A series of WC+SOC calculations with FLEUR was used to identify the biaxial strain in its plane at which the band gap of Pb2SeS (single layer) comes to 0.889 eV, within 0.010 eV. The crystal structures had previously been relaxed with PBEsol. Calculations are available only at the following settings: -1.5, -0.75, 0, +0.75 and +1.5 %.

The first setting, +0.75 %, gives a value of 1.026 eV. This lies above the target. A second run at +1.5 %, needed to determine the direction of change, yields 1.087 eV. From a linear estimate based on the last two runs, the target should be reached near −0.93 %. The run at −0.75 %, the nearest available setting, gives 0.925 eV. A linear estimate from the last two results places the target near −1.25 %. At the closest available setting, −1.5 %, we obtain 0.887 eV. With the target of 0.889 eV reproduced within the tolerance, the search is complete.